# Matching a set value of minimum direct gap in a screen of crystals that contain arsenic

The aim was to identify, among 10 crystals that contain arsenic, a crystal whose minimum direct gap equals 0.39 eV to within 0.05 eV. Calculations at the rSCAN level were run with VASP for one candidate at a time. The formation energy of each candidate is known from earlier calculations and is listed below.

\begin{tabular}{lrr}
\hline
candidate & structure & formation energy (eV/atom) \\
\hline
AlGaSbAs & P3m1 & -0.323 \\
KSr2AsI2 & P-6m2 & -1.648 \\
Tl3AsSe3 & R3m & -0.379 \\
AlIn2Sb2As & I-4m2 & -0.285 \\
Al4As3P & Amm2 & -0.668 \\
Ga4As3P & Cm & -0.470 \\
Al3Ga2As3P2 & R3m & -0.597 \\
Al3SbAs2 & P3m1 & -0.479 \\
Ga2InAs3 & P3m1 & -0.407 \\
Ga4SbAs3 & P-43m & -0.374 \\
\hline
\end{tabular}

Among crystals that contain arsenic, a higher formation energy has mostly been found together with a smaller minimum direct gap in earlier results. The choice of the next candidate is guided by this.

A first calculation for Tl3AsSe3 gave 0.98 eV.

The value exceeds the target. Accordingly, AlIn2Sb2As, whose formation energy is higher at -0.285 eV/atom, was calculated next and yielded 0.41 eV.

This crystal meets the tolerance and is recorded as the result of the search, which required two runs.